## Search over strain along [001] under uniaxial stress for a set density in NiGe (Pnma)

This brief seeks the strain along [001] under uniaxial stress that brings the density of NiGe (Pnma) to 8.221 g/cm³ within 0.006 g/cm³, using r2SCAN in the unnamed code. Only the following settings can be calculated: -2, -1, 0, +1 and +2 %.

Starting at 0 % gives 8.203 g/cm³. So far the value is too low. It is known that stretching a crystal usually lowers its density. Accordingly, -2 % is tried next and gives 8.266 g/cm³.

A linear estimate from the last two runs puts the target near -0.6 %. The closest setting available, -1 %, gives 8.234 g/cm³. No available setting gives 8.221 g/cm³ within the tolerance. The neighbouring settings -1 % and 0 % bracket it, and -1 % is the closer, with 8.234 g/cm³. On a straight line between them, the target is reached at about -0.6 %.